Screening crystals that contain lanthanum for a target maximum zone-centre phonon frequency without LO shift

This search covers 12 crystals that contain lanthanum. The target maximum zone-centre phonon frequency without LO shift is 1322.3 cm⁻¹, with a tolerance of 20.0 cm⁻¹. One candidate at a time is calculated with MACE-MPA-0, using MACE 0.3.16. For each candidate, earlier calculations provide the bulk modulus. The table collects these values.

| candidate | structure | bulk modulus (GPa) |
|---|---|---|
| RbLaHf2O6 | P4/mmm | 170.88 |
| La2GaInNi8 | P-6m2 | 120.99 |
| La2FeBiO6 | P-6m2 | 120.74 |
| La2LuScO6 | Pm | 85.16 |
| La2ScAlO6 | Fm-3m | 178.70 |
| Na2LaLuS4 | C2/m | 38.09 |
| YbLaAl2O6 | P-3m1 | 119.28 |
| LaNdB4C4 | P4/m | 198.70 |
| NaLaPb2O6 | P4/mmm | 119.89 |
| NaLaO2 | I4_1/amd | 86.07 |
| LaZnPd2 | P6_3/mmc | 75.02 |
| LaNbAlPbO6 | F-43m | 190.73 |

Among crystals that contain lanthanum, a higher bulk modulus mostly goes with a higher maximum zone-centre phonon frequency without LO shift. Earlier results show this. We use it to choose the next candidate.

The first candidate is YbLaAl2O6. Its maximum zone-centre phonon frequency without LO shift comes out at 716.3 cm⁻¹. This result is too low. A crystal with a higher bulk modulus is tried next. That is LaNdB4C4, with a bulk modulus of 198.70 GPa. It gives 1316.2 cm⁻¹. The value meets the target of 1322.3 cm⁻¹. The search ends with this crystal.